Among 14 crystals that contain tin, we look for a band gap of 2.4 eV, within 0.1 eV. Calculations with PBE+D3(BJ) in SIESTA test the candidates one after another. Structure relaxation was done separately, with PBEsol.

The table lists the known mean atomic mass of each candidate:

| candidate | structure | mean atomic mass (u) |
|---|---|---|
| Al4SnO8 | C2/m | 27 |
| SnO2 | P3_121 | 50 |
| Rb2SrSnIBr5 | Pmmm | 90 |
| Rb2CaSnIBr5 | Pmmm | 86 |
| SnSiO4 | Pmn2_1 | 35 |
| Si4SnC5 | R3m | 29 |
| Cs4SnPb3Cl12 | Im-3m | 85 |
| SiGe2SnO8 | P2/m | 35 |
| Li8SnO6 | R-3 | 18 |
| Ba3SrSn4O12 | Pmm2 | 58 |
| Na4SnO4 | P-1 | 31 |
| Cs4Sn3PbCl12 | Im-3m | 76 |
| MgSn2O5 | Cmcm | 43 |
| Na2SnO2 | P2_12_12_1 | 39 |

Among crystals that contain tin, a higher mean atomic mass mostly goes with a smaller band gap. Earlier results show this. We use it to pick the next candidate.

Candidate one is Cs4Sn3PbCl12. Its calculated band gap is 0.9 eV.

Too low. We move to a lower mean atomic mass and pick Na2SnO2 (39 u). The result is 2.4 eV.

Close enough. This is the crystal with a result near 2.4 eV, and no more candidates are needed.